The search described below seeks the biaxial strain in the (0001) plane at which MgNi2O3 (P-3m1) has a density of 5.888 g/cm³, within 0.010 g/cm³, with every run done with rigid-ion Morse in LAMMPS. Runs are available at -3, -2, -1 and 0 % and at no other settings, which means the setting in question can only be one of these.

At 0 %, the first value obtained is 5.644 g/cm³. It is known that stretching a crystal usually lowers its density. With the current value too low, this pointed the search toward -2 %, and the run there gave 5.801 g/cm³.

Drawing a straight line through the two most recent points puts the target at roughly -3.1 %, and the run at -3 %, the nearest available setting, yields 5.883 g/cm³. That is close enough to 5.888 g/cm³ to fall within the tolerance, and no further runs were needed.